Which of the crystals that contain tin has the wanted maximum zone-centre phonon frequency without LO shift

Among 12 crystals that contain tin, one with a maximum zone-centre phonon frequency without LO shift of 180.9 cm⁻¹, within 20.0 cm⁻¹, is sought. Calculations with PBEsol in VASP are run one candidate at a time.

Earlier calculations give the bulk modulus of each candidate. The table lists these values.

```
candidate	structure	bulk modulus (GPa)
Zr3Sn	Pm-3n	111.40
Al3Sn	P6_3/mmc	66.91
Si3Sn	R3m	73.81
MgSnPbS3	P3m1	65.45
Hf2GeSnO8	Cmmm	216.81
CdSnSb2	P3m1	41.45
AgPdSn2	P-3m1	92.85
HfSnO3	cubic perovskite	181.93
La2CdSnO6	P2_1/c	140.50
Si2SnC3	P3m1	183.66
Sn5C3	P-43m	89.69
Cd2SnSe2S	I4mm	65.16
```

Earlier results for crystals that contain tin show a trend. Those with a higher bulk modulus mostly have a higher maximum zone-centre phonon frequency without LO shift. We use this to guide the choice.

The search begins with Zr3Sn. Its maximum zone-centre phonon frequency without LO shift is 233.5 cm⁻¹. The result is above the target. The next choice is AgPdSn2, with a lower bulk modulus of 92.85 GPa. It gives 192.1 cm⁻¹. This is the crystal we were looking for. No more candidates are needed.